Finding the thickness of a hydrogen-capped film with (110) faces at which the ionisation energy of SiGe (zinc blende) is 4.38 eV, within 0.01 eV, took several PBEsol calculations in VASP, which I describe below. Bear in mind that the calculations can be set up at 3.9, 9.8, 15.7 and 21.5 Å and at no other settings.

The first run, at 9.8 Å, gave 4.49 eV.

This was above the target, but with only one run I could not tell which direction to take, so I tried 3.9 Å next and got 4.98 eV.

Moving to the other side, to 15.7 Å, was the next step, since the last one had gone the wrong way. The result there was 4.41 eV.

This was in the right direction but still short, so I continued to 21.5 Å and got 4.38 eV.

This run, at 21.5 Å, gave 4.38 eV, which is close enough to 4.38 eV, and so four runs were enough.

The runs I mentioned are gathered in the following table, in the same order as I ran them.

| thickness (Å) | ionisation energy (eV) |
|---|---|
| 9.8 | 4.49 |
| 3.9 | 4.98 |
| 15.7 | 4.41 |
| 21.5 | 4.38 |